The aim is the share of V replaced by Nb at which V3Ni (Pm-3n) has a mean nearest-neighbour distance of 2.4957 Å, to within 0.0100 Å. Calculations use PBEsol in Quantum ESPRESSO. Only the settings 0, 16.7, 66.7, 83.3 and 100 % are available for calculation, and no values in between can be run.

First, 0 %: the run gives 2.3718 Å. The opening run, at the extreme setting, gave a value below the target. That leaves settings on a single side, and 16.7 % came next, with a result of 2.3921 Å. Still short of the target in the right direction, the search continues at 66.7 %. It gives 2.5026 Å. Since the result is within the tolerance, the search ends.